Reaching a target mean nearest-neighbour distance in LiZnP (half-Heusler) by adjusting the share of P replaced by Sb

The question here is at which share of P replaced by Sb the mean nearest-neighbour distance of LiZnP (half-Heusler) reaches 2.546 Å, within 0.010 Å. We answer it with PET-MAD-S 1.6 calculations in UPET. The available settings are limited to 0, 25, 50, 75 and 100 %.

At 100 %, the first calculation yields 2.742 Å. The value from the first run, made at one end of the range of settings, is too high. The remaining candidates all lie on one side of it. Taking 50 % next, we get 2.551 Å. The result falls within the tolerance, so the search is finished after two runs.